What pressure brings the volume per atom of BAs (zinc blende) to 13.284 Å³, within 0.050 Å³? This was settled by calculations with PET-OMat-S, using UPET. No runs can be made at settings other than 0, 2.5, 5, 7.5 and 10 GPa.

A value of 13.983 Å³ was obtained from the first run, at 0 GPa. So far the value is too high. The next setting, 2.5 GPa, was picked on the side indicated by the fact that pressure lowers the volume per atom, and it gave 13.722 Å³. The last two runs, joined by a straight line, reach the target at about 6.7 GPa. The run at 7.5 GPa, the nearest available setting, gave 13.265 Å³. The tolerance is met by this value, so the search was concluded.

A complete list of the runs is given below, in chronological order.

| pressure (GPa) | volume per atom (Å³) |
|---|---|
| 0 | 13.983 |
| 2.5 | 13.722 |
| 7.5 | 13.265 |